Elastic constant C12 across crystals of space group P3m1: locating a match

One candidate at a time, SevenNet-l3i5 calculations in SevenNet give the elastic constant C12 of 13 crystals of space group P3m1 until one reaches 92 GPa, within 9 GPa.

Candidates and their formation energy, from earlier calculations:

```
candidate  formation energy (eV/atom)
ZrNbC                          -0.578
Ni3Se2S                        -0.280
TiMoN                          -0.861
ZnHgS2                         -0.435
GaB2SbP2                        0.035
K2Pb2CS                         0.146
CdPbTe2                        -0.350
CrW3B8                         -0.371
Y2Sc3AlN6                      -1.655
NaLiO2                         -1.162
Si3Sn4C                         0.456
Zr3WMo2N6                      -0.806
TiMo3CN3                       -0.617
```

In earlier results on crystals of space group P3m1, formation energies and elastic constants C12 mostly move in opposite directions: a higher formation energy, a lower elastic constant C12. That guides the choice.

TiMo3CN3 comes first, with an elastic constant C12 of 242 GPa. Above target, so Si3Sn4C is chosen for its higher formation energy of 0.456 eV/atom. It yields 40 GPa. Joining the last two results by a straight line points to a formation energy of roughly 0.180 eV/atom. K2Pb2CS lies nearest with 0.146 eV/atom and yields 9 GPa. The rule of thumb fails for K2Pb2CS, whose result drifted from the target. More than formation energy is at work. To bring the value up, the next candidate has a lower formation energy: ZnHgS2 (-0.435 eV/atom). It returns 46 GPa. Below target, so ZrNbC is chosen for its lower formation energy of -0.578 eV/atom. It yields 99 GPa. That matches 92 GPa within the tolerance, so this is the crystal.